Which strain along [100] under uniaxial stress gives BaAg2As2 (I4/mmm) a mean nearest-neighbour distance of 2.8179 Å, within 0.0007 Å, is the question here, and calculations with PBEsol in VASP 6.6.1 settle it. Runs are available at 0, +1.5, +3 and +4.5 % and at no other settings.

The search starts at 0 %, where the result is 2.8229 Å. With the first run at the edge of the range and its value too high, every remaining candidate lies on one side. The search turns to +3 % and obtains 2.8125 Å. From the last two runs, a linear estimate gives about +1.4 %. The nearest setting we can use is +1.5 %, which yields 2.8177 Å. The value now falls within the tolerance, which ends the search after three runs.